**Locating a desired maximum zone-centre phonon frequency without LO shift among crystals that contain sodium**

Among 10 crystals that contain sodium, one with a maximum zone-centre phonon frequency without LO shift of 1315.8 cm⁻¹, within 30.0 cm⁻¹, was sought by calculating candidates in sequence with SIESTA and PBEsol+D3.

The following table gives the known mean atomic mass for every candidate.

| candidate | mean atomic mass (u) |
|---|---|
| NaAgBr2 (R-3m) | 72.7 |
| NaClO3 (P2_1/m) | 21.3 |
| Na3CaLuSe4 (P-43m) | 66.7 |
| CsNa2As (Heusler) | 63.5 |
| Na3LuCdSe4 (P-43m) | 74.7 |
| CsNa2Bi (Heusler) | 97.0 |
| CsNa2P (Heusler) | 52.5 |
| NaNO2 (Imm2) | 17.2 |
| NaAgF2 (R-3m) | 42.2 |
| NaIO4 (I4_1/a) | 35.6 |

Earlier results show a tendency among crystals that contain sodium: a higher mean atomic mass mostly goes with a lower maximum zone-centre phonon frequency without LO shift. This served as a guide for the choice.

I began with CsNa2P, which gave 162.4 cm⁻¹. This is too low, so I turned to a crystal with a lower mean atomic mass: NaNO2, whose mean atomic mass is 17.2 u. It gave 1320.9 cm⁻¹. That places the crystal within the tolerance, and the search among the candidates ended there.